Sought is a crystal among 10 crystals that contain manganese whose mean nearest-neighbour distance is 2.407 Å (within 0.020 Å). Candidates are calculated one after the other with PBEsol, using GPAW.

Known values of mean atomic mass for all candidates are given in the following table.

<table>
<tr><th>candidate</th><th>structure</th><th>mean atomic mass (u)</th></tr>
<tr><td>MnTl4SnF12</td><td>R-3m</td><td>67.7</td></tr>
<tr><td>MnGaFe</td><td>P6_3/mmc</td><td>60.2</td></tr>
<tr><td>TiMnO3</td><td>R-3</td><td>30.2</td></tr>
<tr><td>VMnSi4</td><td>C2/m</td><td>36.4</td></tr>
<tr><td>Mn6GePb</td><td>P-6m2</td><td>76.2</td></tr>
<tr><td>MnPd3</td><td>Cu3Au type</td><td>93.5</td></tr>
<tr><td>MnInNi2</td><td>Heusler</td><td>71.8</td></tr>
<tr><td>MnNiTe2</td><td>R-3m</td><td>92.2</td></tr>
<tr><td>MnFe2PtB2</td><td>Cmm2</td><td>63.9</td></tr>
<tr><td>MnW2Si</td><td>Heusler</td><td>112.7</td></tr>
</table>

For crystals that contain manganese, earlier results indicate that the mean nearest-neighbour distance is mostly larger when the mean atomic mass is higher. This trend was applied when selecting candidates.

MnInNi2 is calculated first, and its mean nearest-neighbour distance comes out as 2.579 Å. Too high a value is found, so the search moves to a lower mean atomic mass. For MnGaFe, with 60.2 u, 2.419 Å is obtained. This crystal is therefore the one that was sought, and the search ends after two runs.